This section determines the pressure at which Y (hcp) attains an entropy at 298 K of 43.43 J/(K·mol of atoms), within 0.08 J/(K·mol of atoms), using PET-OMAD-S calculations carried out in UPET 0.3.1. Calculations are available at 0, 1, 2 and 4 GPa and at no other settings.

A first calculation is made at 0 GPa and returns 44.93 J/(K·mol of atoms). Too high a value from the first run, made at the end of the available range, leaves only one direction open. The next run therefore uses 2 GPa and gives 44.19 J/(K·mol of atoms).

A linear estimate from the last two results puts the target near 4.1 GPa. The closest setting that can be used is 4 GPa, where the result is 43.43 J/(K·mol of atoms). With this result inside the tolerance, the search stops here, having taken three runs.

The complete sequence of runs, as carried out, is summarised in the following table.

\begin{tabular}{lr}
\hline
pressure (GPa) & entropy at 298 K (J/(K·mol of atoms)) \\
\hline
0 & 44.93 \\
2 & 44.19 \\
4 & 43.43 \\
\hline
\end{tabular}